Using r2SCAN in VASP, I calculate the defect formation energy of 15 point defects in crystals that contain oxygen one by one until one comes to 8.466 eV, within 0.300 eV. For each candidate, the outward shift of the neighbours is known from earlier work, and I collect the values in the following table.

```
candidate	crystal structure	defect	mean outward shift of neighbours (Å)
Sc2TaNbO8	P2	O vacancy (site 4 of 4), cell of 23 atoms	0.0
LaTaO4	P2_1/c	O vacancy (site 3 of 4), cell of 23 atoms	0.0
YV2InO8	I-4	O vacancy (3-fold site), cell of 23 atoms	0.0
Ta2CoO6	P4_2/mnm	Co-on-Ta antisite, cell of 36 atoms	0.1
HfSnO4	I4_1md	O vacancy (next to 2 Hf and 1 Sn), cell of 23 atoms	-0.1
SiGe2SnO8	Cmmm	O vacancy (next to 1 Ge, 1 Si and 1 Sn), cell of 23 atoms	-0.1
Hf9Re4O3	P6_3/mmc	Hf-on-Re antisite (next to 6 Hf and 6 Re), cell of 32 atoms	0.0
Ti3NbO8	Cmmm	Ti vacancy (site 2 of 2), cell of 23 atoms	0.1
ZrHfTa2O8	Pm	O vacancy (next to 1 Hf, 1 Ta and 2 Zr), cell of 23 atoms	-0.1
Al2GaInO6	R3	Al vacancy (site 1 of 2), cell of 39 atoms	0.3
InAuO2	R-3m	Au-on-In antisite, cell of 28 atoms	0.1
Al2O3	R-3	Al vacancy (site 3 of 3), cell of 39 atoms	0.1
ZnSnO3	R32	Sn vacancy, cell of 39 atoms	0.2
Al2SiO5	Pnma	O vacancy (next to 3 Al), cell of 31 atoms	-0.1
Li14P2N6O3	P-3	N vacancy, cell of 24 atoms	0.0
```

Earlier results for point defects in crystals that contain oxygen show that those with a larger outward shift of the neighbours mostly have a higher defect formation energy. I use this to choose the next candidate.

1. Starting with the Al vacancy in Al2GaInO6, I find 12.351 eV.
2. The result is above the target. I therefore choose the Sn vacancy in ZnSnO3, with a smaller outward shift of the neighbours of 0.2 Å, and get 10.583 eV.
3. Too high. The next candidate should have a smaller outward shift of the neighbours, so I pick the Co-on-Ta antisite in Ta2CoO6 (0.1 Å), which gives 8.584 eV.

So this crystal is the one I wanted, and I stop here.